Question: at which share of Sr replaced by Pb does the lattice parameter a of SrAlGeH (P3m1) reach 4.2043 Å, within 0.0020 Å? Calculations with r2SCAN in the unnamed plane-wave code answer it. Runs are possible only at 0, 33.3, 66.7 and 100 %.

The first run, at 33.3 %, gives 4.2233 Å. This exceeds the target, but one result cannot say which way to move. A second run at 100 % gives 4.1976 Å. The target lies between the results at 33.3 % and 100 %, so the next run uses 66.7 %, between the two. It gives 4.2044 Å. With this result inside the tolerance, the search ends. It takes three runs in all. To reach 4.2043 Å exactly, interpolation suggests a setting of about 67.2 %.